We have 9 crystals of space group Imm2. We want one whose minimum direct gap is 0.92 eV, give or take 0.06 eV. The minimum direct gap comes from r2SCAN+D3(BJ) calculations in VASP 6.6.1, one crystal after another. Here is the volume per atom for each candidate, taken from earlier calculations.

```
candidate  volume per atom (Å³)
Mo2TeSe3                  21.73
AlB3As2N2                 15.01
InB3As2N2                 15.74
NaLiC2                    14.72
In3Sb2P                   31.25
Ga6InSb7                  29.24
AgNO2                     12.92
WMo3S8                    17.89
Ag2Bi2SO3                 18.16
```

In crystals of space group Imm2, volume per atom and minimum direct gap mostly move in opposite directions: a larger volume per atom goes with a smaller minimum direct gap. Earlier results show this, and we use it here.

First candidate: InB3As2N2. Result: 1.24 eV. Too high. We move to a larger volume per atom and pick WMo3S8, whose volume per atom is 17.89 Å³. This gives 1.66 eV. For WMo3S8, the value moved the wrong way. The volume per atom alone does not decide the result. We continue. Since the result is too high, we choose a crystal with a larger volume per atom. This is Mo2TeSe3, at 21.73 Å³. Its result is 0.96 eV. This is the crystal we wanted. It took three runs.